**Search for the pressure that gives TaPtSe4 (P2/m) the wanted lattice parameter a**

At which pressure does the lattice parameter a of TaPtSe4 (P2/m) reach 5.885 Å, within 0.010 Å? This was determined with r2SCAN+D3(BJ) calculations in VASP 6.6.1. At 0, 0.5, 1 and 2 GPa, and at no other setting, runs could be performed.

The first run, at 0 GPa, gives 5.956 Å. So far the result is too high, and pressure usually shortens the lattice parameters. The search therefore moves to 0.5 GPa, where the value is 5.889 Å. Since this is within the tolerance, no further runs are needed, and the search is complete after two runs.